Looking among crystals that contain gallium for a given bulk modulus

We want to find, among 10 crystals that contain gallium, a crystal whose bulk modulus is 49.7 GPa, allowing 5.0 GPa. The bulk modulus is calculated for one candidate after another with PET-MAD-S 1.6 in UPET 0.3.1. Before choosing, we list the formation energy of each candidate, which earlier calculations have already provided.

```
candidate,structure,formation energy (eV/atom)
AlGaMo6,Pm-3,-0.2185
Lu4AlGaIn4N10,Pm,-0.9325
Ga4In2Sb4AsP,P3m1,-0.2855
Al4Ga2In2As5N3,Pm,-0.4108
Y4GaN5,R3m,-1.3935
AlGaIn2SbAs3,Amm2,-0.3638
Al5Ga2InAs6N2,Pm,-0.5196
Al2Ga3Sb3P2,Imm2,-0.3204
Al3GaSb3P,Cm,-0.3091
YGaAg2H8,I-4,0.0249
```

Among crystals that contain gallium, a higher formation energy has mostly gone with a lower bulk modulus in earlier results. We use this to decide which candidate to try.

We start with AlGaIn2SbAs3, which gives 55.7 GPa.

Since the value is too high, we pick a candidate with a higher formation energy. That is Al2Ga3Sb3P2, at −0.3204 eV/atom, which yields 59.1 GPa.

The result for Al2Ga3Sb3P2 moved away from the target, against the rule of thumb, so the formation energy is not all that counts. We continue with the search. We are above the target, so we move to a higher formation energy and take Ga4In2Sb4AsP (−0.2855 eV/atom). The result is 52.4 GPa.

This is the crystal we were looking for, and the search ends here.